# A search over strain along [111] under uniaxial stress for a chosen volume per atom of BeSe (zinc blende)

For BeSe (zinc blende), the question was at which strain along [111] under uniaxial stress its volume per atom would equal 16.80 Å³, to within 0.02 Å³. Runs with PBEsol in VASP were made to answer it. Runs could be performed only at -3.6, -2.4, -1.2 and 0 %.

The first value obtained, at 0 %, was 16.92 Å³. The value so far was too high. Since stretching a crystal usually gives it more volume, the next run used -2.4 %, which gave 16.66 Å³.

A linear estimate from the last two runs put the target at about -1.1 %, so the next run was made at the nearest available setting, -1.2 %. It gave 16.79 Å³. That value was close enough to 16.80 Å³, and no further runs were made. In total the search took three runs.